## Solution sheet: minimum direct gap of crystals that contain arsenic

Which of 11 crystals that contain arsenic has a minimum direct gap of 4.689 eV, within 0.100 eV? The minimum direct gap is calculated for one candidate at a time, with TASK in VASP. The geometries used here were relaxed with another method, HSE06.

The candidates and their known mean atomic mass are listed here.

```json
[
  {"candidate": "Mg4ZnHgAs4 (P3m1)", "mean atomic mass (u)": 66},
  {"candidate": "Al4HgAs4Se (R3m)", "mean atomic mass (u)": 69},
  {"candidate": "CaAl4As4Se (R3m)", "mean atomic mass (u)": 53},
  {"candidate": "ZnCdSi2As4 (I-4)", "mean atomic mass (u)": 67},
  {"candidate": "GaInAsP (Pmm2)", "mean atomic mass (u)": 73},
  {"candidate": "Al2CuAsTe2 (I-4m2)", "mean atomic mass (u)": 75},
  {"candidate": "BeCdSi2As4 (I-4)", "mean atomic mass (u)": 60},
  {"candidate": "ZnAl4As4Se (R3m)", "mean atomic mass (u)": 55},
  {"candidate": "SrMg2As2 (P-3m1)", "mean atomic mass (u)": 57},
  {"candidate": "GaAsO3 (R3m)", "mean atomic mass (u)": 39},
  {"candidate": "MgAl4As4Se (R3m)", "mean atomic mass (u)": 51}
]
```

Among crystals that contain arsenic, earlier results link mean atomic mass and minimum direct gap. A higher mean atomic mass mostly means a smaller minimum direct gap. We pick candidates on that basis.

BeCdSi2As4 is calculated first. Its minimum direct gap is 2.031 eV. The result is below the target. We pick a crystal with a lower mean atomic mass. This is MgAl4As4Se, at 51 u. It gives 3.116 eV. Below the target. The next candidate, GaAsO3, has a lower mean atomic mass of 39 u. It gives 5.058 eV. Step back over the results. The rule and the values so far bound the mean atomic mass from 39 u to 51 u. No untried candidate fits inside these bounds. Best value reached: 5.058 eV, for GaAsO3. Runs made in total: three runs.